The goal is to find the thickness of a film with (10-10) faces at which the minimum direct gap for Rb2SnF6 (P-3m1) comes to 5.15 eV, within 0.01 eV. I ran PBE calculations in VASP at several settings. Runs are limited to 5.4, 10.7, 16.1 and 21.4 Å, and no other settings are available.

The first setting tried is 16.1 Å, which gives 5.18 eV. Too high. With only one point it isn't clear which way to move, so I tried 5.4 Å next and got 5.25 eV. The value moved away from the target, so 21.4 Å, on the other side, is next. The result is 5.15 eV. That sits within the tolerance of the target, so no further runs are needed. Total: three runs.

Below is the full list of runs, in the same order as they were carried out.

```
thickness (Å),minimum direct gap (eV)
16.1,5.18
5.4,5.25
21.4,5.15
```